## Screening iodine-doped crystals that contain sulfur for a chosen substitution energy

Out of 10 iodine-doped crystals that contain sulfur, which has a substitution energy of −0.32 eV, within 0.06 eV? I computed candidates one after another with r2SCAN+D3(BJ) in VASP 6.6.1.

Earlier calculations give the distance to the site's neighbours of each candidate:

| candidate | crystal structure | defect | mean distance to neighbours (Å) |
|---|---|---|---|
| Ga2SeS | R3m | I-doped, cell of 28 atoms | 2.76 |
| TaW3Te2S6 | P3m1 | I-doped, cell of 36 atoms | 3.12 |
| NbMoSe2S2 | P3m1 | I-doped, cell of 24 atoms | 2.82 |
| ZrSnSeS3 | P3m1 | I-doped, cell of 24 atoms | 2.96 |
| TaMoS4 | P-6m2 | I-doped, cell of 24 atoms | 2.75 |
| ZrHf2SeS5 | P3m1 | I-doped, cell of 36 atoms | 2.93 |
| PtSnSe2S2 | Pm | I-doped, cell of 24 atoms | 3.00 |
| HfSnSe2S2 | P3m1 | I-doped, cell of 24 atoms | 2.95 |
| Hf3Te4S2 | P3m1 | I-doped, cell of 36 atoms | 2.94 |
| Ta2Se3S | P3m1 | I-doped, cell of 24 atoms | 2.86 |

For iodine-doped crystals that contain sulfur, previous calculations show distance to the site's neighbours and substitution energy mostly moving in opposite directions: a larger distance to the site's neighbours, a lower substitution energy. The choice follows from that.

Starting with I-doped HfSnSe2S2: 1.08 eV. Above the target. A larger distance to the site's neighbours is tried with I-doped TaW3Te2S6 (3.12 Å), which gives −0.35 eV. That is the one, so no further candidates need to be checked.